For Al3SbAs2 (I-4m2), the biaxial strain in the (001) plane that gives a volume per atom of 25.05 Å³ within 0.05 Å³ is determined with PBE, using the unnamed code. The available settings are limited to -2, -1, 0, +1 and +2 %.

The search is started at 0 %, where 25.60 Å³ is obtained.

The value obtained so far is too high. Since stretching a crystal usually gives it more volume, -1 % was run next, and 25.32 Å³ was obtained.

The last two runs, joined by a straight line, point to about -2.0 %. The nearest setting that can be used is -2 %, where 25.04 Å³ is found.

The result is close enough to 25.05 Å³, so the search is ended. In total, three runs were made.